At which pressure does the lattice parameter c of CaZnSnO3 (P4mm) come to 11.747 Å, to within 0.050 Å? Calculations with rev-vdW-DF2 in VASP 6.6.1 are used to answer this. Calculations are available only at the following settings: 0, 1, 2 and 4 GPa.

The search begins at 0 GPa, where the result is 12.056 Å. So far the result is too high. It is known that pressure usually shortens the lattice parameters. The search therefore moves to 1 GPa, which yields 11.766 Å. This value meets the target of 11.747 Å within the tolerance, which concludes the search.